Rh (fcc): adjusting pressure to reach a required Drude plasma energy

In this example, runs with PBEsol in the unnamed plane-wave code are made at different settings of pressure until the Drude plasma energy of Rh (fcc) lies within 0.1 eV of 10.2 eV. For this question, the available settings are 0, 5, 10 and 15 GPa only.

The first run, at 10 GPa, gives 10.5 eV.

With the value above the target and no trend yet known, the next run is at 0 GPa. It yields 10.2 eV. This meets the target of 10.2 eV within the tolerance. The search is complete.